The biaxial strain in the (001) plane is sought at which the mean nearest-neighbour distance of TiTa2Co8Ir (Cm) comes to 2.5093 Å (tolerance 0.0020 Å). Method: PBE in VASP. The search is restricted to the settings -2, -1, 0, +1 and +2 %.

A first run at +1 % yields 2.5472 Å.
Stretching a crystal usually moves its atoms apart. With the value too high, the search moves to 0 %, which gives 2.5445 Å.
Still short of the target, so the next run goes further, to -2 %, and gives 2.5107 Å.
This lies within the tolerance. Done after three runs.

In order, the runs were as follows.

```
strain (%)  mean nearest-neighbour distance (Å)
1                                        2.5472
0                                        2.5445
-2                                       2.5107
```